### Target effective hole mass among crystals that contain titanium

Which of 12 crystals that contain titanium has an effective hole mass of 1.833 mₑ, within 0.050 mₑ? The effective hole mass is calculated with PBEsol in VASP, one candidate at a time. The table lists the band gap of every candidate, as known from earlier calculations.

| candidate | band gap (eV) |
|---|---|
| TiInAu (half-Heusler) | 0.4 |
| ScTi2AgO6 (I-42m) | 1.5 |
| HfTi2SiO8 (Pm) | 1.7 |
| Ti3SnO8 (R-3) | 1.7 |
| TiPbSeO2 (P4mm) | 0.9 |
| Hf3TiNi4Sn4 (P-43m) | 0.4 |
| TiZnO3 (Imma) | 1.9 |
| Ca2TiSnO6 (Amm2) | 2.6 |
| TiSi2SnO8 (Pm) | 1.6 |
| TiGe4SnO8 (P2/m) | 0.9 |
| Li2TiWO6 (R3) | 3.6 |
| HfTi2GeO8 (I-4m2) | 1.8 |

In earlier results for crystals that contain titanium, band gaps and effective hole masses mostly rise together, a larger band gap going with a larger effective hole mass. This guides the choice.

The first candidate is ScTi2AgO6, with an effective hole mass of 1.744 mₑ. Too low. Next is HfTi2SiO8, whose band gap is larger (1.7 eV). Result: 1.849 mₑ. This is the crystal sought. The search took two runs.